This search sought the share of Te replaced by Se giving Zn3CdTe4 (P-43m) a formation energy of −0.6845 eV/atom, within 0.0100 eV/atom. All runs used r2SCAN with VASP 6.6.1. Runs were possible only at 0, 25, 50, 75 and 100 %.

The first run, at 100 %, gave −0.8087 eV/atom.

Run 1, at the end of the range, fell short of the target. The search therefore continued on the one remaining side with 50 %, which gave −0.6600 eV/atom.

Since the results at 50 % and 100 % bracketed the target, 75 % was tried next and gave −0.7282 eV/atom.

Results for the neighbouring settings 50 % and 75 % fell on either side of −0.6845 eV/atom, both outside the tolerance, so no setting was found. Interpolating linearly gave about 59 %. The closest run was 50 %, with −0.6600 eV/atom.